Target: a band gap of 4.24 eV, within 0.20 eV, among 12 crystals of space group Fm-3m. Calculations run one candidate at a time, with RPBE in SIESTA 5.4.2.

Known formation energy of the candidates, taken from earlier calculations:

| candidate | formation energy (eV/atom) |
|---|---|
| Cs2LaAgCl6 | −2.113 |
| Rb2CdHgF6 | −2.471 |
| K2NbSbO6 | −1.866 |
| ZrNbCl6 | −1.450 |
| HfNbCl6 | −1.404 |
| Ba2TiSnO6 | −2.525 |
| Cs6TeSF2 | −1.834 |
| Cs2NaLaCl6 | −2.412 |
| Ba2LaPO6 | −2.564 |
| Rb2PtCl6 | −1.459 |
| La3In | −0.145 |
| Ba2SnPbO6 | −1.757 |

Among crystals of space group Fm-3m, a higher formation energy has mostly gone with a smaller band gap in earlier results, so that guides which candidate to try.

The search begins with La3In, whose band gap is 0.00 eV. That is below the target, so the next candidate should have a lower formation energy: Cs6TeSF2, whose formation energy is −1.834 eV/atom. It gives 1.78 eV. To raise the result, the next crystal has a lower formation energy: Ba2LaPO6, at −2.564 eV/atom. Its calculation gives 4.27 eV. The search ends here, with this crystal as the answer.